Among 12 crystals of three elements, which one has a volume per atom of 22.247 Å³, to within 0.600 Å³? Candidates are calculated one after the other with optB88-vdW in SIESTA 5.4.2.

The following table lists the candidates and their known mean atomic mass.

| candidate | mean atomic mass (u) |
|---|---|
| BaLiAs (P-6m2) | 73.06 |
| ZnSnN2 (P-6m2) | 53.03 |
| Y2Mg3Ag5 (Amm2) | 79.01 |
| K3NaF4 (Pm-3m) | 27.03 |
| HfSnO4 (P-4m2) | 60.20 |
| ZnSnN2 (R-3m) | 53.03 |
| Si3GeC2 (Imm2) | 30.15 |
| Si2Ge3C3 (R3m) | 38.76 |
| TiCoSi (P-62m) | 44.96 |
| PtReTe4 (P2/m) | 148.62 |
| Sr2BrN (R-3m) | 67.29 |
| Ti3N2O3 (Cmcm) | 27.45 |

Previous calculations on crystals of three elements show a tendency for the volume per atom to be larger when the mean atomic mass is higher. This tendency informs the choice of the next candidate. Starting with TiCoSi, the result obtained is 13.115 Å³. This is too low, so a crystal with a higher mean atomic mass is chosen next: Y2Mg3Ag5, with a mean atomic mass of 79.01 u. It gives 22.083 Å³. This crystal meets the criterion, and no further candidates need to be examined.